For SnO (Cmce), the aim is a density of 7.4 g/cm³, within 0.1 g/cm³, and the quantity to be varied is the pressure. The calculations were carried out at the r2SCAN+rVV10 level in the unnamed code. Calculations are, however, available only at -1, 0, 0.3, 0.7, 1.5, 3, 5, 7.5 and 10 GPa, so the answer must be drawn from these settings alone.

A first calculation at 0 GPa produces 6.3 g/cm³. 3 GPa is the setting taken next. The reasoning is straightforward: the value is at present too low, and pressure raises the density. At 3 GPa the calculation gives 6.9 g/cm³. A linear estimate from the last two points places the target near 5.50 GPa, so the next run is at 5 GPa, the closest setting available. It gives 7.1 g/cm³. Taking the last two results to lie on a straight line gives an estimate of about 8.00 GPa, and the run is made at the nearest available setting, 7.5 GPa. It gives 7.4 g/cm³. The search ends at 7.5 GPa, which gives 7.4 g/cm³ and thus meets the target of 7.4 g/cm³. It required four runs.